### Share of S replaced by Se needed to reach a target volume per atom in LiGaS2 (I-42d)

Using rev-vdW-DF2 in CP2K, we determine at which share of S replaced by Se the volume per atom of LiGaS2 (I-42d) comes to 23.7 Å³, within 0.2 Å³. The data set covers the settings 0, 25, 50, 75 and 100 % and no others.

A first calculation at 25 % yields 21.1 Å³. The value falls short of the target, but from one run the direction cannot be known. A second run at 50 % gives 21.9 Å³.

The value came closer to the target but did not reach it, so the next run is at 75 %, further along. The result is 22.9 Å³. From the last two runs, a linear estimate places the target at roughly 95 %. The next run is at 100 %, the closest available setting, and yields 23.8 Å³. Since this lies within the tolerance, the search is finished.